Task: find the strain along [001] under uniaxial stress at which TiC (rock salt) has a density of 4.962 g/cm³ (tolerance 0.007 g/cm³). Method: MACE-MPA-0, in MACE. Restriction: the setting is limited to -2, -1, 0, +1 and +2 %.

At 0 %, the first run gives 4.891 g/cm³. Result so far: too low. Known relation: stretching a crystal usually lowers its density. Next setting accordingly: -2 %. Value: 4.959 g/cm³. The result lies within the tolerance around the target 4.962 g/cm³. The search stops after two runs.